## Which pressure gives Al3Ga5As8 (Cm) the minimum direct gap I want

I wanted the pressure at which Al3Ga5As8 (Cm) has a minimum direct gap of 0.92 eV, to within 0.02 eV. To find it, I ran optB86b-vdW in VASP 6.6.1. Before these calculations, the structures had been relaxed with r2SCAN. I have 0, 2, 4 and 8 GPa to choose from when setting up runs, and nothing in between.

At 0 GPa the result is 0.79 eV. Since the starting setting was already an extreme one and the result was too low, I could only move in one direction. The next run, with 4 GPa, gives 1.02 eV. From a linear estimate over the last two runs, the target should be near 2.3 GPa. The nearest setting I can use is 2 GPa: 0.93 eV. This meets the target of 0.92 eV within the tolerance, and I stopped after three runs.